Among 13 films with (010) faces, the one sought has an ionisation energy of 8.1 eV, allowing 0.1 eV. Its ionisation energy is obtained candidate by candidate with PBE+D3 in CP2K 2026.2. Relaxed structures served as input, obtained beforehand with PBE.

Each candidate's band gap, taken from earlier calculations, is shown in the following table.

| candidate | crystal structure | film | band gap (eV) |
|---|---|---|---|
| CuSbS2(010) | Pnma | 3.8 Å | 0.77 |
| Ge2SnN4(010) | P2_1/m | 6.4 Å | 0.56 |
| AlGaInAs3(010) | – | 10 Å, As at the surface | 0.80 |
| CuBiTeSe(010) | Pmc2_1 | 8.7 Å | 0.16 |
| Al2Ga2InAs5(010) | Cm | 6.2 Å | 0.41 |
| Ag2O3(010) | Fdd2 | 6.5 Å | 0.15 |
| SiO2(010) | Pna2_1 | 14.3 Å | 4.08 |
| Al5Ga5In5Sb6As9(010) | – | 10 Å, Sb at the surface | 0.28 |
| AlGa3Bi2As2(010) | Cm | 10.8 Å | 0.44 |
| SiCO4(010) | Cc | 7.8 Å | 5.59 |
| Cd3HgSe2S2(010) | Cm | 6.5 Å | 1.61 |
| Li4SiGeS6(010) | Cm | 5.9 Å | 2.39 |
| Al5Ga5In5As9P6(010) | – | 10 Å, P at the surface | 0.82 |

Within films with (010) faces, earlier results link a larger band gap to a higher ionisation energy in most cases, which guides the choice of candidates.

For Al2Ga2InAs5(010), the first candidate, the calculation gives 5.2 eV. Since the result falls short of the target, SiO2(010) follows, its band gap being larger at 4.08 eV. The result is 8.1 eV. This crystal matches the target of 8.1 eV and is the one that was looked for. The search ends after two runs.